This search looked for a crystal among 14 crystals of two elements whose density was 5.8 g/cm³ to within 0.2 g/cm³. Each candidate was calculated separately with r2SCAN+rVV10 in the unnamed plane-wave code.

Each candidate is listed below with its mean atomic mass, which was known before the search.

```
candidate    structure  mean atomic mass (u)
MgSe       zinc blende                    52
TeO3              C2/m                    44
Al2Ru            Pn-3m                    52
GaAs          P6_3/mmc                    72
BN            wurtzite                    12
NaF           P6_3/mmc                    21
MnCl2             R-3m                    42
PbF2          fluorite                    82
SnSe2        CdI2 type                    92
NaB          rock salt                    17
MoTe2            P-6m2                   117
BBi        zinc blende                   110
CaBi2             Cmcm                   153
GaN        zinc blende                    42
```

Candidates were picked using a trend seen in earlier results for crystals of two elements, where those with a higher mean atomic mass mostly showed a higher density.

1. The search began with MoTe2, whose density came out as 7.3 g/cm³.
2. The value was too high. The search moved to a lower mean atomic mass with SnSe2 (92 u), which gave 5.8 g/cm³.

This crystal was accepted as the one sought, which ended the search.